For Nb2Al3CuRu4 (Amm2), the aim is a volume per atom of 14.243 Å³ within 0.020 Å³, reached by varying the biaxial strain in the (010) plane. The runs use PBEsol in VASP 6.6.1. Calculations are available only at the settings -1.6, -0.8, 0, +0.8 and +1.6 %.

Starting at -0.8 %, the calculation returns 14.000 Å³. Physical reasoning fixes the next step. The present value is too low, and stretching a crystal usually gives it more volume, so the search continues with +0.8 %, giving 14.245 Å³. This satisfies the tolerance, which concludes the search.